**ZrHfPb2O6 (P4/mmm): matching a target volume per atom by varying the pressure**

The task was to set the pressure so that ZrHfPb2O6 (P4/mmm) had a volume per atom of 14.6 Å³, within 0.1 Å³. Calculations with PBE in Quantum ESPRESSO 7.5 answered it. Runs were possible only at 0, 4, 8 and 16 GPa.

First we tried 4 GPa. That gave 14.2 Å³.

Pressure lowers the volume per atom. The value so far was too low, so this fixed the side to search. We ran 0 GPa and obtained 14.6 Å³. This lay within the tolerance of the target, so we stopped.